Search over biaxial strain in the (110) plane for a set strain normal to the plane in CdZnS2 (P-4m2)

For CdZnS2 (P-4m2), at which biaxial strain in the (110) plane does the strain normal to the plane come to -0.900 % within 0.100 %? This is settled by Stillinger-Weber calculations in LAMMPS 22 Jul 2025. The set-up allows -1, -0.5, +0.5 and +1 % only, so any answer has to come from one of these.

Starting at +0.5 %, the result is -0.467 %. Because a crystal that is stretched in a plane usually gets thinner across it, and the current value is too high, +1 % is the setting to try next. It gives -0.949 %. That is near enough to -0.900 %. Search finished after two runs.